Search among crystals of space group Pa-3 for a given volume per atom

Target: a volume per atom of 10.238 Å³, within 0.500 Å³, among 10 crystals of space group Pa-3. Calculations run one candidate at a time, with r2SCAN in the unnamed code. Candidates with their known mean atomic mass:

```
candidate,mean atomic mass (u)
IrO2,75
AuSb2,147
RuTe2,119
InN,64
PtP2,86
HgO2,78
FeS2,40
CdO2,48
PdS2,57
MgO2,19
```

Among crystals of space group Pa-3, a higher mean atomic mass has mostly gone with a larger volume per atom in earlier results, so that guides which candidate to try. The search begins with PtP2, whose volume per atom is 15.641 Å³. The value lies above the target. A lower mean atomic mass is called for, and FeS2, at 40 u, gives 13.152 Å³. Since the value is too high, MgO2 is tried next for its lower mean atomic mass of 19 u. It gives 9.414 Å³. Ending the search here. From the results so far and the guiding rule, the wanted crystal should have its mean atomic mass between 19 u and 40 u. No candidate left untried falls between these values. Closest so far: MgO2 at 9.414 Å³.